The task is to find the share of Sb replaced by As at which AlGa2InSb4 (Cm) has a lattice parameter c of 7.7419 Å, to within 0.0300 Å. The calculations use PBE in the unnamed plane-wave code. Only the settings 0, 25, 50, 75 and 100 % are available for runs.

The first run, at 75 %, gives 7.2957 Å. Too low, but a single point does not tell the direction. The second run, at 100 %, gives 7.1634 Å.

That step went in the wrong direction. A run at 25 %, on the opposite side, yields 7.6019 Å. The linear estimate from the last two runs is about 1 %. We use the closest setting, 0 %, and get 7.7457 Å. This falls within the tolerance. The search is complete after four runs.